Here is how I searched 12 crystals that contain bromine for a band gap of 2.0 eV, within 0.2 eV. The runs used G0W0@PBE in VASP 6.6.1, one candidate at a time. The structures were relaxed with PBEsol before these calculations.

For guidance I used the mean atomic mass, which is known for all of them:

| candidate | structure | mean atomic mass (u) |
|---|---|---|
| CsSnI2Br | P4/mmm | 117 |
| Cs2Ge2Br3Cl3 | Cm | 76 |
| NaBrF2 | R-3m | 35 |
| Li2CuBr3 | P-3m1 | 53 |
| Li6IBrCl4 | Cmmm | 33 |
| KAgBr2 | P4/mmm | 77 |
| KAgBr2 | P-3m1 | 77 |
| LiBr | CsCl type | 43 |
| Cs2SnBr4Cl2 | I4/mmm | 86 |
| CsCdBr3 | cubic perovskite | 97 |
| RbBrO3 | R3m | 43 |
| KBr | CsCl type | 60 |

For crystals that contain bromine, earlier results show a clear trend. A higher mean atomic mass usually means a smaller band gap. So I picked candidates with that in mind.

The first run was for KAgBr2 (P-3m1). It gave a band gap of 3.9 eV. That is too high, so I picked a crystal with a higher mean atomic mass: CsCdBr3, at 97 u. It gave 1.9 eV. That matches 2.0 eV within the tolerance. This is the one. It took two runs.